The search covers 10 crystals that contain germanium, with a minimum direct gap of 2.43 eV, within 0.10 eV, as the aim. One candidate at a time is calculated with r2SCAN in VASP 6.6.1. Before these calculations, the structures were relaxed with PBE.

Each candidate's mean atomic mass, known beforehand, is given below.

| candidate | mean atomic mass (u) |
|---|---|
| GeSnO4 (P2/c) | 42.56 |
| GeO2 (C2/c) | 34.88 |
| Hf3Ge3N8 (R3) | 61.82 |
| SiGe4PbN8 (C2/m) | 45.56 |
| SiGeO4 (Pmn2_1) | 27.45 |
| HfGe5N8 (Pm) | 46.69 |
| Si2Ge (P-3m1) | 42.93 |
| GeSnTe2 (R-3m) | 111.63 |
| Ge2SnO6 (C222) | 40.00 |
| Ge3SnSe3S (R3m) | 75.70 |

For crystals that contain germanium, earlier results show that a higher mean atomic mass mostly goes with a smaller minimum direct gap, and this guides the choice.

The calculation for GeO2, taken first, yields 3.99 eV. Since the result lies above the target, the next candidate should have a higher mean atomic mass. The choice is Hf3Ge3N8 (61.82 u), giving 1.58 eV. A straight line through the last two results puts the target at a mean atomic mass of about 52.32 u. Of the crystals left, HfGe5N8 comes nearest, at 46.69 u, and gives 1.83 eV. The result is too low, which points to a lower mean atomic mass. The next candidate is therefore GeSnO4, with a mean atomic mass of 42.56 u, and it gives 1.88 eV. Since the result is too low, Ge2SnO6 is taken next, with its lower mean atomic mass of 40.00 u. It gives 2.99 eV. The search ends here. Its guiding rule and the values found so far require a mean atomic mass between 40.00 u and 42.56 u, a range that none of the untried candidates occupies. The closest value, 1.88 eV, was found for GeSnO4.